At what pressure does the lattice parameter c of Si5Ge (P3m1) come to 18.724 Å, within 0.010 Å? To answer this, we carried out PET-MAD-S 1.6 calculations with UPET 0.3.1. Only the settings 0, 1, 2, 3 and 4 GPa are accessible in these calculations.

A first run at 0 GPa gives 18.995 Å. At this point the value is too high. It is known that pressure usually shortens the lattice parameters. Following this, we chose 2 GPa, which gives 18.851 Å. Fitting a straight line to the last two points gives an estimate of about 3.8 GPa. The next run is at the nearest available setting, 4 GPa, and gives 18.723 Å. This is within the tolerance, so the search is complete.